At which thickness of a film with (0001) faces does SiO2 (P3_221) have a minimum direct gap of 5.56 eV? Tolerance 0.01 eV. Runs use HSE06@PBE in GPAW 26.7.0. Geometry came from an earlier relaxation with PBEsol, not with the method used here. Settings are limited to 5.5, 7.3, 9.1 and 10.9 Å. Other values cannot be run.

First calculation at 9.1 Å gives 5.68 eV.
Value too high so far. Direction unknown, so tried 10.9 Å. Got 5.72 eV.
Wrong way. Tried the other side, at 7.3 Å: 5.56 eV.
Close enough to 5.56 eV. Search done after three runs.